This search aims to find which of 15 films that contain carbon reaches an electron affinity of 2.9 eV, to within 0.1 eV. The calculations use PBEsol in SIESTA 5.4.2, one crystal after another. These calculations started from structures already relaxed with PBE. What earlier calculations tell us about the band gap of the candidates is summarised in this table.

| candidate | crystal structure | film | band gap (eV) |
|---|---|---|---|
| Al4C3(10-11) | R-3m | 8.7 Å | 1.35 |
| SiC(10-10) | P6_3mc | 8.0 Å, H-capped | 2.66 |
| SnGeSiC(11-20) | R3m | 3.8 Å | 0.81 |
| Si2GeSnC2(010) | Cm | 7.0 Å | 0.22 |
| NbGaC2(10-10) | P6_3mc | 5.9 Å | 0.32 |
| Si2C(100) | Imm2 | 9.7 Å | 0.47 |
| Si6SnC(11-20) | R3m | 3.8 Å | 0.20 |
| Ge3C(11-20) | P6_3mc | 3.7 Å | 0.17 |
| SiSnC2(11-20) | P3m1 | 6.7 Å | 0.72 |
| ZrSiC2(11-20) | R3m | 9.9 Å | 0.74 |
| Si6GeC(010) | Cm | 3.7 Å | 0.65 |
| Si5C(11-20) | P3m1 | 3.6 Å | 0.60 |
| TiC(110) | zinc blende | 6.7 Å | 0.33 |
| LiBC(11-20) | P6_3/mmc | 4.1 Å | 0.22 |
| Li2CO3(001) | C2/c | 5.8 Å | 5.21 |

Earlier results for films that contain carbon offer a useful guide: among them, a larger band gap mostly goes with a smaller electron affinity. That pattern shapes the choice of which candidate to try.

1. The calculation begins with Si2C(100) and returns 4.8 eV.
2. That is too high, so the next candidate should have a larger band gap: SiC(10-10), with 2.66 eV. It gives 2.4 eV.
3. Being too low, the result points towards a smaller band gap, so SnGeSiC(11-20) is tried next. Its band gap is 0.81 eV, and it yields 4.0 eV.
4. Being too high, the result points towards a larger band gap, so Al4C3(10-11) is tried next. Its band gap is 1.35 eV, and it yields 2.9 eV.

This result is close enough to the target of 2.9 eV, which makes this crystal the one sought.